Goal: an ionisation energy of 5.357 eV, within 0.200 eV, among 14 films that contain calcium. Method: r2SCAN in VASP, applied to one candidate after another. The band gap of every candidate is known from earlier calculations. Here they are.

```
candidate,crystal structure,film,band gap (eV)
CaRu2O6(11-20),P-31m,10.4 Å,0.266
CaLiN(010),Pnma,5.4 Å,0.855
CaLi2SiO4(100),I-42m,5.0 Å,4.037
CaLaAlO4(100),I4mm,3.7 Å,3.596
CaCl2(010),Pnnm,9.6 Å,5.938
Ca2AuN(110),Cmcm,6.8 Å,0.271
CaClF(11-20),P6_3/mmc,7.9 Å,6.167
CaF2(010),Pmc2_1,16.7 Å,6.462
CaMoO4(001),I4_1/a,11.3 Å,3.710
CaAl2O4(010),P2_1/m,9.4 Å,4.620
CaH2(010),Pnma,8.8 Å,3.764
CaAgAs(11-20),P6_3/mmc,11.1 Å,0.253
CaCuSb(11-20),P6_3/mmc,8.8 Å,1.011
CaCd2C3N6(010),C2/m,10.7 Å,2.908
```

For films that contain calcium, band gap and ionisation energy tend to rise together. A larger band gap mostly means a higher ionisation energy. This trend steers the search.

Starting with CaClF(11-20), we obtain 7.349 eV.

The result is too high. CaMoO4(001) has a smaller band gap, namely 3.710 eV. It comes out at 7.723 eV.

The result for CaMoO4(001) moved away from the target, against the rule of thumb. So the band gap is not all that counts. The search continues. We are above the target. We pick a crystal with a smaller band gap. That is CaCuSb(11-20), with 1.011 eV, and it gives 4.040 eV.

Below the target, so we move to a larger band gap. CaCd2C3N6(010) (2.908 eV) yields 5.485 eV.

This is the crystal we wanted. No further candidates are needed.